The objective was a volume per atom of 18.508 Å³ (tolerance 0.010 Å³) for Au5Sn (R32), adjusted through the biaxial strain in the (11-20) plane. Runs were done in UPET with PET-MAD-S 1.6. The available runs covered -4.5, -3, -1.5 and 0 %, and nothing in between or beyond.

At -3 %, the initial run yielded 18.440 Å³. The last result was too low. The next setting, 0 %, was chosen on the side indicated by the fact that stretching a crystal usually gives it more volume. It gave 18.619 Å³. By linear estimate from the two latest runs, the target lay near -1.9 %. The next run used -1.5 % and gave 18.502 Å³. This was within the tolerance, and the search ended after three runs.